**Target band gap search across crystals of space group R3m**

We go through 12 crystals of space group R3m one at a time, computing the band gap with HSEsol in VASP, until one lands within 0.200 eV of 1.766 eV. We take structures that were relaxed beforehand with PBEsol, not with the method of these calculations.

Each candidate comes with a known mean atomic mass, as follows:

```
candidate   mean atomic mass (u)
KIO3                       42.80
Al3Ga4As7                  63.16
Ge4SnTe4Se                 99.86
SbAsTe2S                   96.79
ZrTiPb2O6                  64.95
MgSnN2                     42.76
InSbTe2S                  104.77
MnInCl3                    55.22
Al2O3                      20.39
TiSiC2                     24.99
Cd5Se2S3                   81.62
GaInAsP                    72.61
```

Earlier results for crystals of space group R3m show that those with a higher mean atomic mass mostly have a smaller band gap. This guides the choice of candidates.

We start with Al2O3 and get 5.859 eV.

The result lies above the target. Next is GaInAsP, whose mean atomic mass is higher (72.61 u), and it yields 0.616 eV.

A straight line through the last two results puts the target at a mean atomic mass of about 61.16 u. Of the candidates left, Al3Ga4As7 comes nearest (63.16 u) and gives 1.649 eV.

That settles it. This crystal is the one sought, found after three runs.